### Finding the strain along [11-20] under uniaxial stress that gives WMo3Se2S6 (P-6m2) a target minimum direct gap

For WMo3Se2S6 (P-6m2) we ask which strain along [11-20] under uniaxial stress gives a minimum direct gap of 0.72 eV within 0.01 eV. The answer comes from a series of optB88-vdW calculations carried out in CP2K. The crystal structures were relaxed beforehand with a different method, PBE+D3(BJ). Only 0, +0.75, +1.5 and +2.25 % can be chosen as settings for a run.

Our first calculation is at 0 %. It gives 0.80 eV. With the first run at one end of the range giving too high a value, the search can only continue toward the other end. The next step is +1.5 %, which yields 0.72 eV. This is close enough to 0.72 eV, so the search is complete after two runs.